**Young's modulus as a selection criterion for crystals of space group P-1 that contain oxygen**

Among 10 crystals of space group P-1 that contain oxygen, the one with a Young's modulus of 44.9 GPa, within 2.0 GPa, is sought. The Young's modulus is calculated with rVV10 in the unnamed code for one candidate at a time.

Values of formation energy from earlier calculations are given for each candidate in the following table.

| candidate | formation energy (eV/atom) |
|---|---|
| PdPtTe4O10 | -0.91 |
| PdPtSe4O10 | -0.71 |
| NiCuH4O4 | -0.89 |
| VCuH4O4 | -1.24 |
| H3Se2C4NO | -0.10 |
| CoCuH4O4 | -0.87 |
| PH13C16O2 | -0.20 |
| PH2C8OF3 | -0.44 |
| Te2H3C4NO | -0.01 |
| TeH2C10O2F4 | -0.43 |

Candidates are selected using a trend found in earlier results for crystals of space group P-1 that contain oxygen: those with a higher formation energy mostly have a lower Young's modulus.

The first candidate is PdPtTe4O10, for which a Young's modulus of 69.1 GPa is obtained. The last result exceeds the target. A candidate with a higher formation energy is therefore calculated: PH2C8OF3 (-0.44 eV/atom), which yields 16.6 GPa. A linear estimate from the last two results places the target near a formation energy of -0.69 eV/atom. The closest remaining candidate is PdPtSe4O10, at -0.71 eV/atom, which yields 45.7 GPa. This crystal is therefore accepted as the one looked for, and the search is concluded.